## Setting the biaxial strain in the (001) plane for a target maximum zone-centre phonon frequency without LO shift in In6AsP5 (C222)

The task is to find the biaxial strain in the (001) plane at which In6AsP5 (C222) has a maximum zone-centre phonon frequency without LO shift of 317.0 cm⁻¹, within 0.7 cm⁻¹. Calculations with PBE, run in the unnamed plane-wave code, provide the answer. The available runs cover -2.4, -1.6, -0.8 and 0 % and nothing in between.

The first run, at 0 %, gives 314.9 cm⁻¹. The search began at one boundary of the settings, where the value proved too low. Moving to the only side left, it tries -0.8 % and finds 318.2 cm⁻¹. No setting reaches the target of 317.0 cm⁻¹. It lies between the results for the neighbouring settings -0.8 % and 0 %, but neither is within the tolerance. The closer of the two is -0.8 %, with 318.2 cm⁻¹, and a straight line between the two results meets the target at about -0.51 %.